The question addressed is which share of F replaced by O brings the lattice parameter c of Ag2F (CdI2 type) to 4.95 Å, within 0.04 Å. Answers are obtained from PBEsol calculations carried out in VASP. Calculations are available only at the following settings: 0, 25, 50, 75 and 100 %.

The first run, at 50 %, gives 5.30 Å.

The result lies above the target. To establish which way to proceed, the calculation is repeated at 0 %, with the result 5.73 Å.

A straight line through the last two results reaches the target at about 91 %. The nearest available setting, 100 %, gives 4.97 Å.

This agrees with the target of 4.95 Å within the tolerance, and the search ends after three runs.